Finding the strain along [110] under uniaxial stress that gives CuI (P4/nmm) a target uniaxial stress

At what strain along [110] under uniaxial stress does CuI (P4/nmm) reach a uniaxial stress of 0.07 GPa, within 0.01 GPa? I worked it out with optB88-vdW calculations in VASP 6.6.1. For this I'm restricted to runs at -2, -1, +1 and +2 %.

My first run was at -2 %, which gives 0.14 GPa. With the first run placed at one end of the range of settings and its result too high, all remaining candidates lie on a single side. Among them, +1 % comes next, and it gives -0.08 GPa. The straight line through the last two results hits the target around -1.0 %. The closest setting is -1 %, and that gives 0.07 GPa. That falls inside the tolerance, and the search took three runs in total.